This section searches 11 crystals of four elements for a mean nearest-neighbour distance of 2.402 Å, within 0.020 Å. Calculations are done individually with UPET, using PET-OMat-S. The mean atomic mass of each candidate is already known and is listed below.

| candidate | structure | mean atomic mass (u) |
|---|---|---|
| Ba2TaSbS6 | R-3 | 77 |
| CoIr3Si2Ge2 | P4mm | 105 |
| NbPb2BiO6 | P4/mmm | 81 |
| GaInSbP | Pm | 84 |
| V2NiMoSi2 | R3m | 52 |
| K2ZrWO6 | P4/mmm | 45 |
| CoRu3Si3Ge | Pm | 65 |
| AlGaSbP | Pm | 62 |
| InCu2AuSn2 | I4mm | 113 |
| Sr2ZrHfO6 | I4/m | 54 |
| SnPb2SeS2 | I4/mmm | 113 |

In earlier results for crystals of four elements, mean atomic mass and mean nearest-neighbour distance mostly increase together. Candidates are chosen accordingly.

First run: CoIr3Si2Ge2, with a mean nearest-neighbour distance of 2.453 Å.

Above target. Next is GaInSbP, with a lower mean atomic mass (84 u). Result: 2.544 Å.

The result for GaInSbP does not follow the trend in mean atomic mass. The search is continued with this in mind. Since the value is above the target, CoRu3Si3Ge is chosen next for its lower mean atomic mass of 65 u. It yields 2.401 Å.

This crystal is the one sought, and the search ends.